Which of 10 crystals that contain aluminium has an effective hole mass of 0.80 mₑ, within 0.05 mₑ? We calculate the effective hole mass for one candidate at a time with LDA in CP2K 2026.2. All structures used here had first been relaxed with r2SCAN. The following table summarises what earlier calculations tell us about the band gap of each candidate.

```
candidate,structure,band gap (eV)
ScAl3N4,Pm,3.6
Al6Sb5P,Pmm2,0.6
ScAlIn2N4,C2/m,1.5
Sc5Al3N8,R-3m,0.3
AlN,wurtzite,4.3
Al6Sb3As2P,Cm,0.6
Sc2AlN3,Immm,0.3
Sc3Al3Ga2P8,Cmm2,0.7
Al7Sb3As4,R3m,0.5
LaAl2BiO6,P4/nbm,2.7
```

Within crystals that contain aluminium, earlier results show the band gaps and effective hole masses mostly rising together, with a larger band gap usually meaning a larger effective hole mass. This is what guides our choice.

Starting with Al6Sb3As2P, we get 0.22 mₑ.

That is too low, so next comes a crystal with a larger band gap: ScAlIn2N4, whose band gap is 1.5 eV. It gives 0.46 mₑ.

The straight line through the last two results meets the target at a band gap of about 2.8 eV, so LaAl2BiO6, with 2.7 eV, comes next. It gives 1.02 mₑ.

After three runs, the search stops without finding the crystal. The rule behind the search places its band gap between 1.5 eV and 2.7 eV, and no candidate left untried has a value there. The nearest we came was LaAl2BiO6, with 1.02 mₑ.